# Which of the crystals of space group R3m has the wanted Fermi velocity

The target is a Fermi velocity of 2.6 ×10⁵ m/s, within 0.2 ×10⁵ m/s. There are 11 crystals of space group R3m to choose from. Each is calculated in turn with PBE in CP2K 2026.2. All structures come from an earlier relaxation with r2SCAN. For each candidate, the known mean atomic mass is shown in the table.

```
candidate  mean atomic mass (u)
TiSiC2                    24.99
HfVCN                     63.86
TiVC                      36.94
HfTiCN                    63.09
MoGeC2                    48.15
AgAuSeS                  103.97
TiNbC                     50.93
MoSiC2                    37.01
TiMoC                     51.94
TiTaC                     80.28
ZrHfCN                    73.93
```

Earlier results for crystals of space group R3m show a trend. Those with a higher mean atomic mass mostly have a higher Fermi velocity. We use this to guide the choice. HfTiCN is the first candidate. It gives 6.4 ×10⁵ m/s. Since the value is too high, we move to a lower mean atomic mass. The candidate is TiSiC2 (24.99 u), which gives 1.8 ×10⁵ m/s. By a linear estimate, the target needs a mean atomic mass of about 31.62 u. Among the remaining crystals, TiVC is closest at 36.94 u. Its result is 2.7 ×10⁵ m/s. This crystal meets the target. The search took three runs.